I want to find the pressure at which Cs2NaAuCl6 (I4/mmm) has an effective electron mass of 1.10 mₑ, within 0.05 mₑ. For this I use PBE in VASP. Runs are possible at 0, 1.5, 3 and 6 GPa, and at no other settings.

At 0 GPa I obtain 1.83 mₑ. My first run used a setting at one end of the range, and the value came out too high. That leaves settings on one side only, so I try 1.5 GPa next, which gives 1.31 mₑ.

The value moved towards the target without reaching it, so I go further, to 6 GPa. It gives 0.75 mₑ. Drawing a straight line through the last two results, I expect the target near 3.2 GPa. I take the closest available setting, 3 GPa, and get 1.07 mₑ. This is close enough to the target of 1.10 mₑ, and the search ends after four runs.

All the runs I went through are set out below in the order in which they were done.

```
pressure (GPa)  electron mass (mₑ)
0                             1.83
1.5                           1.31
6                             0.75
3                             1.07
```